### Matching a longitudinal speed of sound within crystals of space group P4/mmm

This search goes through 10 crystals of space group P4/mmm until one reaches a longitudinal speed of sound of 8.42 km/s within 0.10 km/s. Calculations use CHGNet 0.3.0 in the chgnet package, one candidate at a time.

The volume per atom of each candidate is known from earlier calculations:

```
candidate  volume per atom (Å³)
WMoO6                      14.3
SrTiAl2O6                  10.1
Ba2VNiO6                   13.0
La2ScAlO6                  12.3
AuPt                       16.9
NiSi                       11.1
SrCoCO2                    11.4
BaCaMn2O6                  12.0
CaCoCO2                    10.6
BaCoCO2                    13.1
```

The choice of candidate follows a trend seen in earlier results for crystals of space group P4/mmm: a larger volume per atom mostly comes with a lower longitudinal speed of sound.

We start with La2ScAlO6. Its longitudinal speed of sound comes out as 6.84 km/s. The value falls short. SrTiAl2O6, with a smaller volume per atom of 10.1 Å³, is tried next and gives 8.42 km/s. This is the crystal the search was looking for.